Search among 13 crystals of space group P4/mmm that contain platinum for one with a net spin moment per atom of 1.06 μB, with a tolerance of 0.05 μB. The net spin moment per atom of each candidate is calculated in turn, with LDA in Quantum ESPRESSO. Relaxation of the structures was done separately, with PBEsol, ahead of these runs. Previous calculations give these densities of states near the Fermi level for the candidates.

| candidate | DOS within 0.2 eV of the Fermi level (states/eV per atom) |
|---|---|
| Fe6NiPt | 1.03 |
| Co2NiPt | 1.08 |
| FeNi5Pt2 | 1.31 |
| Fe5Co2NiPt2 | 0.85 |
| Fe5Co2PdPt2 | 1.56 |
| MnNi6Pt | 1.60 |
| Co2NiPt4Ir | 1.57 |
| Mn2NiPt | 0.94 |
| FePdPt2 | 1.24 |
| Fe2NiPt | 0.71 |
| FeCoPt2 | 0.82 |
| CoNi6Pt | 1.45 |
| Fe3NiPt2 | 1.03 |

Previous data on crystals of space group P4/mmm that contain platinum link a higher density of states near the Fermi level to a smaller net spin moment per atom in most cases, and that steers which candidate comes next.

First candidate: CoNi6Pt, with a net spin moment per atom of 0.72 μB. Since this falls short, a candidate with a lower density of states near the Fermi level is chosen: FePdPt2 (1.24 states/eV per atom), which returns 1.07 μB. Found it. This crystal meets the tolerance after two runs.